### Screening of crystals of space group Cmcm for a target Debye temperature

Sought: which of 9 crystals of space group Cmcm has a Debye temperature of 326 K, within 10 K. The Debye temperature is calculated with PBEsol in Quantum ESPRESSO 7.5, one candidate at a time. Listed below is the mean atomic mass of each candidate, known beforehand.

| candidate | mean atomic mass (u) |
|---|---|
| LaCN2F | 39.6 |
| SrCaZnN2 | 44.2 |
| YGe | 80.8 |
| VGaO4 | 30.8 |
| TiSi2 | 34.7 |
| BaSi | 82.7 |
| CaSi | 34.1 |
| ZrPt | 143.2 |
| HfPt | 186.8 |

Among crystals of space group Cmcm, a higher mean atomic mass has mostly gone with a lower Debye temperature in earlier results. The choice is guided by this. A first calculation, for CaSi, gives 473 K. Above target, so the next candidate has a higher mean atomic mass: BaSi at 82.7 u, giving 218 K. The last two results, joined by a straight line, point to a mean atomic mass of about 62.1 u. Nearest among those left is SrCaZnN2 (44.2 u), which gives 398 K. Too high. Next comes YGe, whose mean atomic mass is higher (80.8 u). Result: 366 K. No crystal was found after four runs. A mean atomic mass between 80.8 u and 82.7 u is indicated by the results and by the rule that guided the search. No untried candidate lies in this interval. The nearest value obtained was 366 K, for YGe.